Among 13 films with (11-20) faces, a surface energy of 1.74 J/m², within 0.09 J/m², is sought. Each candidate is calculated in turn with PBE in the unnamed code.

Values of the mean nearest-neighbour distance, taken from earlier calculations, are listed for all candidates.

| candidate | crystal structure | film | mean nearest-neighbour distance (Å) |
|---|---|---|---|
| MgZnSeS(11-20) | P3m1 | 10.1 Å | 2.3969 |
| Cs4PBr(11-20) | R-3m | 6.2 Å | 3.4150 |
| GaIn4Sb5(11-20) | R3m | 7.0 Å | 2.8133 |
| Ga2InAs2P(11-20) | P3m1 | 8.2 Å | 2.4603 |
| Cd5SeS4(11-20) | R3m | 6.3 Å | 2.5196 |
| HfVWC3(11-20) | P3m1 | 6.3 Å | 2.0311 |
| Si5Pb3(11-20) | R3m | 4.3 Å | 2.5068 |
| Al2Ga2Sb3As(11-20) | R3m | 8.7 Å | 2.6003 |
| NbN(11-20) | NiAs type | 8.9 Å | 2.1211 |
| YNbBe2Si2(11-20) | P-3m1 | 3.7 Å | 2.3640 |
| Mg4Te3Se(11-20) | P3m1 | 6.8 Å | 2.6773 |
| CuScO2(11-20) | P6_3/mmc | 8.1 Å | 1.8914 |
| Y3In2N5(11-20) | R-3m | 6.9 Å | 2.2195 |

The choice is guided by earlier results for films with (11-20) faces: a larger mean nearest-neighbour distance usually comes with a lower surface energy. For Al2Ga2Sb3As(11-20), the first candidate, the surface energy is 0.46 J/m². The value lies below the target, so HfVWC3(11-20) is chosen for its smaller mean nearest-neighbour distance, 2.0311 Å. It yields 2.77 J/m². Drawing a straight line through the two most recent results points to a mean nearest-neighbour distance of roughly 2.2849 Å. Among the candidates left, Y3In2N5(11-20) lies closest, at 2.2195 Å, and its calculation returned 1.73 J/m². The result is within the tolerance. This crystal is the one sought, found after three runs.